The question addressed here is which of 12 crystals that contain aluminium reaches a formation energy of −1.0240 eV/atom, with a tolerance of 0.0800 eV/atom. It is answered by calculating the formation energy with MACE-MPA-0 in MACE 0.3.16, candidate by candidate.

Previous calculations give the following values of the volume per atom for the candidates.

```
candidate,volume per atom (Å³)
Al2GaBN4 (Pmm2),9.582
Al2GaP3 (Cmc2_1),20.898
NbAlO4 (Cmmm),10.696
Al2Ni5Cu (I4/mmm),11.445
GaAlN2 (Cm),11.182
Al2GaIn2As2P3 (Pm),24.090
Sc4AlInN6 (Pm),11.196
Ca2AlRuO6 (Fm-3m),11.245
Al3Ga2Sb4As (R3m),28.497
Al3CoIr2 (P-3m1),13.147
Al5InAsN5 (P3m1),13.020
LaAl3Au (I4mm),20.965
```

Previous results for crystals that contain aluminium suggest that the formation energy is mostly higher when the volume per atom is larger, and the candidates are chosen accordingly.

LaAl3Au is taken as the starting candidate, and its formation energy is found to be −0.6640 eV/atom.

That is too high, so the next candidate has a smaller volume per atom: Al2GaP3, at 20.898 Å³. It gives −0.5571 eV/atom.

Contrary to expectation, Al2GaP3 gives a value further from the target. The volume per atom is evidently not the only factor, and the search proceeds. With the value too high, Al5InAsN5 is chosen next for its smaller volume per atom of 13.020 Å³. The calculation returns −0.9210 eV/atom.

A linear estimate from the two most recent results places the target near a volume per atom of 10.790 Å³. The closest remaining candidate is NbAlO4 (10.696 Å³), which yields −2.8600 eV/atom.

With the value too low, Al2Ni5Cu is chosen next for its larger volume per atom of 11.445 Å³. The calculation returns −0.4062 eV/atom.

With the value too high, GaAlN2 is chosen next for its smaller volume per atom of 11.182 Å³. The calculation returns −0.9972 eV/atom.

With this result inside the tolerance, the crystal sought has been found after six runs.